**Finding the biaxial strain in its plane that gives WMoTe4 (single layer) a target band gap**

This workflow looks for the biaxial strain in its plane that brings the band gap of WMoTe4 (single layer) to 0.974 eV, with a tolerance of 0.010 eV. The calculations use PBEsol in VASP. Calculations are possible at -1.2, 0, +1.2 and +2.4 %. Settings in between these values are not covered.

The search starts at 0 %, where the result is 1.176 eV.

The result lies above the target. With only one run, the direction is not yet known, so the next run is placed at +1.2 %. It gives 1.078 eV.

A linear estimate from the last two results places the target near +2.5 %. The next run is therefore at +2.4 %, the closest setting available, and it gives 0.977 eV.

At +2.4 % the value is 0.977 eV, which is within the tolerance. The search is complete after three runs.